This section determines the share of Pt replaced by Cu for which the maximum zone-centre vibration frequency of Cd2Pt (antifluorite) is 168 cm⁻¹ within 1 cm⁻¹. All runs use PET-OMAD-S in UPET. Runs are available at 0, 25, 50, 75 and 100 % and at no intermediate or further settings.

The first run, at 100 %, gives 182 cm⁻¹. With the first run at the edge of the range giving too high a value, the search could only move in one direction. 75 % was therefore used next and gave 177 cm⁻¹. From the last two runs, a linear estimate gives roughly 30 %. The next run is therefore at 25 %, the nearest possible setting, and gives 169 cm⁻¹. This meets the target: at 25 %, the value is 169 cm⁻¹.